The question is which pressure brings the mean nearest-neighbour distance of La (bcc) to 3.5949 Å, within 0.0080 Å. It is answered with r2SCAN in VASP. Values are available at 0, 1, 2 and 4 GPa. Other settings have no entries.

We start at 4 GPa. This gives 3.5236 Å. The current value is too low. The next setting is 1 GPa, because pressure usually brings the atoms closer together. The result is 3.6418 Å. The last two runs give a linear estimate of about 2.2 GPa. The next run is at 2 GPa, the nearest available setting. It gives 3.6002 Å. That is within the tolerance. In total the search took three runs.